I looked for the biaxial strain in the (0001) plane at which Al2FeF9 (P-3m1) has a strain normal to the plane of 2.18 %, allowing 0.20 % either way, and used PET-OMat-S in UPET for every run. The settings are limited to -2, -1, +1 and +2 %, so any run has to use one of them.

I started at +1 %, which gave −1.05 %. The value so far is too low. Since a crystal that is stretched in a plane usually gets thinner across it, I moved to −2 %, which gave 2.06 %. Since this lies within the tolerance, no further runs were needed. The search took two runs in total.